**Which of the crystals that contain tellurium reaches a target minimum direct gap**

We search among 12 crystals that contain tellurium for one with a minimum direct gap of 1.3 eV within 0.1 eV, computing one candidate at a time with PBE in GPAW. We take the crystal structures as relaxed with PBEsol and do not relax them again.

We start from the mean atomic mass, which is known for all candidates:

| candidate | mean atomic mass (u) |
|---|---|
| Cd3HgTe3S (Pmm2) | 119.08 |
| GeTe2O6 (P2_1/c) | 47.09 |
| SnTeO4 (Cmmm) | 51.72 |
| ZnCdHgTe3 (Imm2) | 126.86 |
| CaCu2SiTe4 (I-42m) | 88.21 |
| Cd4HgTe5 (Imm2) | 128.82 |
| Zn4TeSe2S (Pmm2) | 72.39 |
| Pt4Te3SeS4 (R3m) | 114.19 |
| CsInTe3 (P2_1/c) | 126.11 |
| TiTe2O6 (P2_1/c) | 44.34 |
| Cd4TeSe2S (Pmm2) | 95.91 |
| GeSnTe2 (Cm) | 111.63 |

Among crystals that contain tellurium, a higher mean atomic mass has mostly gone together with a smaller minimum direct gap in earlier results, and the search makes use of this.

Candidate one is CsInTe3, which yields 1.1 eV.

This is too low, so we take a crystal with a lower mean atomic mass next: Cd3HgTe3S, whose mean atomic mass is 119.08 u. It gives 0.2 eV.

The rule of thumb fails for Cd3HgTe3S, so more than the mean atomic mass matters here. We go on with the search. To raise the result, we pick CaCu2SiTe4, whose mean atomic mass is lower at 88.21 u. The calculation gives 1.3 eV.

The result lies within the tolerance. We take this crystal as the answer and end the search.